Finding the share of Bi replaced by Sb that gives CuBiS2 (Pnma) a set mean nearest-neighbour distance

Goal: a mean nearest-neighbour distance of 2.325 Å ± 0.002 Å for CuBiS2 (Pnma), by varying the share of Bi replaced by Sb. Calculations: PET-OMAD-S, UPET 0.3.1. Runs are possible only at 0, 25, 50, 75 and 100 %.

The first run, at 50 %, gives 2.333 Å. The value exceeds the target. A second run at 0 %, to find the direction, gives 2.348 Å.

A linear estimate puts the target at about 77 %, so 75 % is next and gives 2.325 Å. The result is close enough to 2.325 Å, so the search is complete after three runs.